CoSi2 (fluorite): adjusting pressure to reach a target volume per atom

The aim is to find the pressure at which CoSi2 (fluorite) has a volume per atom of 11.73 Å³, to within 0.06 Å³. The runs use PBE in Quantum ESPRESSO. The settings available for the runs are 0, 5, 10, 15 and 20 GPa, and no others.

Run one is at 0 GPa. It gives 12.83 Å³. Because pressure lowers the volume per atom and the current value is too high, the next setting to try is 5 GPa. This yields 12.50 Å³.

Following a straight line through the two latest results, the target should lie near 16.7 GPa. The run at 15 GPa, the nearest setting, gives 11.95 Å³. A linear estimate based on the last two runs gives 19.0 GPa. Next is 20 GPa, the closest available setting, with a result of 11.71 Å³. The value lies within the tolerance of the target, so no further runs are needed.